### Searching point defects in crystals that contain mercury for a chosen change in volume per atom

Which of 8 point defects in crystals that contain mercury has a change in volume per atom of −0.491 %, within 0.100 %? The change in volume per atom is calculated with PBE in GPAW 26.7.0, one candidate at a time.

Earlier calculations give the distance to the site's neighbours for each candidate, as listed below.

| candidate | crystal structure | defect | mean distance to neighbours (Å) |
|---|---|---|---|
| Zn3Hg3TeSe5 | P3m1 | 20% Bi | 2.929 |
| Zn5Hg3Se8 | Pm | 12.5% As | 2.537 |
| ZnHgS2 | Cm | 16.7% Al | 2.301 |
| ZnCdHg2Te4 | Pmm2 | 25% As | 2.559 |
| HgZnTe2 | P-4m2 | 25% Bi | 2.808 |
| ZnHgSeS | R3m | 14.3% Au, +3% biaxial strain in the (0001) plane | 2.573 |
| Hg3Te2S | P3m1 | Ga-doped, cell of 24 atoms | 2.706 |
| Hg5Te3Se2 | Imm2 | 20% Al | 2.596 |

The search relies on a trend seen in earlier results for point defects in crystals that contain mercury. Those with a larger distance to the site's neighbours mostly have a larger change in volume per atom. For a start, ZnHgS2 with 16.7% Al is taken. Its change in volume per atom is −1.128 %. The result is below the target. A crystal with a larger distance to the site's neighbours is next, Zn5Hg3Se8 with 12.5% As at 2.537 Å, and it gives −0.562 %. This crystal meets the target, which ends the search after two runs.